# A survey of crystals that contain silver for a chosen mean nearest-neighbour distance

To find which of 13 crystals that contain silver reaches a mean nearest-neighbour distance of 1.9335 Å within 0.0400 Å, the candidates are calculated one after another with SIESTA at the vdW-DF-cx level.

For all candidates the mean atomic mass is available in advance, as the following table shows.

```
candidate        structure  mean atomic mass (u)
YAgW2O8               C2/m                    58
ZnCuAgSnS4             I-4                    60
La4Al12CuAgAu2        I4mm                    72
InAg9AuGe               Pm                   113
Ni5AgSn2              Amm2                    80
Al2CuAgO4            P-6m2                    36
CdAg5Sn2              Pmm2                   111
Ag3W                 Fm-3m                   127
CuAg             CsCl type                    86
La2Al6AgAu            P4mm                    74
AgW              CsCl type                   146
InAg3           Cu3Au type                   110
Ag5Au4Sn3             P3m1                   140
```

For crystals that contain silver, earlier results show that the mean atomic mass and the mean nearest-neighbour distance mostly rise together, with a higher mean atomic mass usually coinciding with a larger mean nearest-neighbour distance, and the search made use of this.

The first candidate is AgW, whose mean nearest-neighbour distance comes out as 2.7633 Å. The value lies above the target, which points to a candidate whose mean atomic mass is lower. For ZnCuAgSnS4, with 60 u, the result is 2.3532 Å. Because the last value is too high, Al2CuAgO4 is chosen next for its lower mean atomic mass of 36 u, yielding 1.9275 Å. As this result meets the target within the tolerance, this crystal is the one being looked for, and the search was complete after three runs.